To find which of 10 crystals of space group P-6m2 that contain germanium has a density of 9.845 g/cm³ within 0.200 g/cm³, I calculated the candidates one by one with PET-OMat-S in UPET. I used the already known mean atomic masses of the candidates, collected in the following table.

```json
[
  {"candidate": "NiPd2RuGe2", "mean atomic mass (u)": 86},
  {"candidate": "Co2PdRuGe2", "mean atomic mass (u)": 78},
  {"candidate": "ZrCo6Ge5Sn", "mean atomic mass (u)": 71},
  {"candidate": "VCo2Pd2Ge", "mean atomic mass (u)": 76},
  {"candidate": "Fe7Ge4", "mean atomic mass (u)": 62},
  {"candidate": "Ni2Pd2SiGe", "mean atomic mass (u)": 72},
  {"candidate": "SrAlGe", "mean atomic mass (u)": 62},
  {"candidate": "W2SiGe", "mean atomic mass (u)": 117},
  {"candidate": "MgGeN2", "mean atomic mass (u)": 31},
  {"candidate": "InNi4Ge", "mean atomic mass (u)": 70}
]
```

Earlier results for crystals of space group P-6m2 that contain germanium show that those with a higher mean atomic mass mostly have a higher density. I used this to guide the choice of the next candidate. The density of InNi4Ge, the first candidate, is 9.032 g/cm³. Since the result falls short of the target, the next candidate has a higher mean atomic mass. I took VCo2Pd2Ge (76 u) and obtained 9.258 g/cm³. Linearly, the last two results suggest a mean atomic mass of roughly 92 u. The nearest remaining candidate, NiPd2RuGe2 (86 u), gives 10.073 g/cm³. A straight line through the last two results puts the target at a mean atomic mass of about 83 u. Of the remaining candidates, Co2PdRuGe2 comes nearest (78 u), and it gives 9.727 g/cm³. With this result, the crystal meets the target value 9.845 g/cm³, and no further candidates were needed.